We seek, among 14 sheets that contain selenium, a crystal with an electron affinity of 4.15 eV to within 0.05 eV. Each candidate is calculated in turn with HSE06@PBE, using GPAW. It should be said that the structures were not relaxed in these calculations but had been relaxed beforehand with r2SCAN. As a starting point, the following table lists the band gap for each candidate, as known from earlier calculations.

\begin{tabular}{lr}
\hline
candidate & band gap (eV) \\
\hline
WMoSe2S2 & 2.112 \\
Hf3TeSeS4 & 1.650 \\
Al4Se3S & 2.701 \\
In2Sb4Te3Se6 & 0.610 \\
AlGa3In4Se2S6 & 2.753 \\
Bi2Sb2Te3Se3 & 0.778 \\
PdSe2 & 2.131 \\
Mo2TeSe2S & 1.831 \\
Sb2Se3 & 1.283 \\
PbAsSe & 1.322 \\
BiSbSe3 & 1.119 \\
Bi2Sb2TeSe5 & 1.074 \\
W2MoTe2Se2S2 & 1.842 \\
InSe & 2.197 \\
\hline
\end{tabular}

Earlier results for sheets that contain selenium show that those with a larger band gap mostly have a smaller electron affinity. This guides the choice among the candidates.

The first candidate is W2MoTe2Se2S2, whose electron affinity comes out as 3.35 eV. As the last result is too low, we move to Bi2Sb2Te3Se3, whose band gap is smaller at 0.778 eV, and obtain 4.70 eV. On a linear estimate from the last two results, the target corresponds to a band gap of roughly 1.211 eV. The closest remaining candidate is Sb2Se3, at 1.283 eV, which yields 4.13 eV. The value lies within the tolerance, so this is the crystal the search was meant to find.